For Hf2TiVO8 (Pmm2), we look for the pressure that gives a mean nearest-neighbour distance of 1.9784 Å, to within 0.0006 Å. Each run is a SevenNet-l3i5 calculation in SevenNet. Only the settings 0, 1.5, 3 and 4.5 GPa are open to calculation, and no values in between can be tried.

We begin at 1.5 GPa and obtain 1.9821 Å.

So far the value is too high. Physics gives a clear hint here: pressure usually brings the atoms closer together. Following that hint, we move to 4.5 GPa and obtain 1.9746 Å.

A straight line through the last two runs reaches the target at about 3.0 GPa. The nearest setting available is 3 GPa, which gives 1.9783 Å.

The search is finished, since this value is close enough to 1.9784 Å. It took three runs.